BaSrTi2O6 (P4mm): choosing the biaxial strain in the (110) plane to reach a given volume per atom

At what biaxial strain in the (110) plane does the volume per atom of BaSrTi2O6 (P4mm) come to 12.107 Å³, within 0.040 Å³? Calculations with PBEsol in Quantum ESPRESSO 7.5 provide the answer. Only a fixed set of settings could be run, namely -2, -1, 0, +1 and +2 %.

The starting point was 0 %, where the value came out as 12.264 Å³. It is known that stretching a crystal usually gives it more volume. Because the current value was too high, this pointed to -2 % as the next setting, and the run there gave 11.919 Å³. The last two runs, joined by a straight line, point to about -0.9 %. I therefore calculated at -1 % and obtained 12.089 Å³. The result meets the target of 12.107 Å³ within the tolerance, which ended the search after three runs.